Screening films that contain arsenic for a desired ionisation energy

Calculations with PBEsol in VASP are made for one candidate after another, to find which of 11 films that contain arsenic has an ionisation energy of 4.5 eV within 0.1 eV.

For each candidate, previous calculations provide the mean nearest-neighbour distance, as shown below.

| candidate | crystal structure | film | mean nearest-neighbour distance (Å) |
|---|---|---|---|
| MgCdAsCl(11-20) | P3m1 | 6.6 Å | 2.49 |
| In4SbAsP2(010) | Cm | 10.7 Å | 2.58 |
| Al2GaAs2P(11-20) | P3m1 | 5.9 Å | 2.39 |
| AlB3As2P2(010) | Cm | 8.5 Å | 2.03 |
| BaRu2As2(101) | I4/mmm | 3.9 Å | 2.59 |
| NaMgAs(100) | P4/nmm | 10.9 Å | 2.72 |
| Al2AsP(11-20) | P3m1 | 15.7 Å | 2.38 |
| GaIn2SbAs2(010) | Imm2 | 19.3 Å | 2.55 |
| Ga5SbAs4(11-20) | R3m | 6.1 Å | 2.47 |
| AlAs(11-20) | wurtzite | 16.0 Å | 2.44 |
| Ga3AsP2(010) | Cm | 17.5 Å | 2.36 |

Earlier results for films that contain arsenic show that those with a larger mean nearest-neighbour distance mostly have a lower ionisation energy. This guides the choice of candidates.

First, BaRu2As2(101) is calculated, giving 4.3 eV.

The value lies below the target. The next candidate has a smaller mean nearest-neighbour distance: MgCdAsCl(11-20), at 2.49 Å, which gives 5.1 eV.

Drawing a straight line through the two latest results gives a mean nearest-neighbour distance of about 2.56 Å. GaIn2SbAs2(010), with 2.55 Å, is closest among those left and yields 4.6 eV.

The calculation for GaIn2SbAs2(010) gives 4.6 eV, which meets the target after three runs.